Using MS2 in VASP, the minimum direct gap is calculated candidate by candidate until one of the 14 crystals that contain gallium comes within 0.10 eV of 1.48 eV.

Each candidate's formation energy comes from earlier calculations and is shown in the following table.

```
candidate              formation energy (eV/atom)
Y2GaInN4 (I-4m2)                          −0.8336
Al3Ga2Sb4As (Imm2)                        −0.2359
GaInP2 (P-4m2)                            −0.2934
AlGa2Sb2As (Imm2)                         −0.2254
GaAlN2 (R3m)                              −1.0581
AlGaBiAs (I2_12_12_1)                     −0.1672
AlGaSbAs (I2_12_12_1)                     −0.3063
Ga2AsP (R3m)                              −0.3844
ScAl2Ga2N5 (R3m)                          −1.1103
GaInN2 (R3m)                              −0.1737
Sc3AlGaN5 (Cm)                            −1.4611
YGaN2 (R3m)                               −0.8475
Ga3SbAsP (Cm)                             −0.2698
ScGaN2 (Pmmn)                             −1.0577
```

Among crystals that contain gallium, a higher formation energy has mostly gone with a smaller minimum direct gap in earlier results, and the search uses this as a guide.

For GaAlN2, the first candidate, the result is 2.93 eV. The result exceeds the target. Moving to a higher formation energy, the next candidate is Ga3SbAsP (−0.2698 eV/atom), which gives 0.77 eV. The last two results, joined by a straight line, point to a formation energy near −0.5289 eV/atom. Next is Ga2AsP, whose formation energy of −0.3844 eV/atom is the closest remaining. The result is 1.50 eV. That is within the tolerance: the crystal sought is Ga2AsP, with 1.50 eV, found after three runs.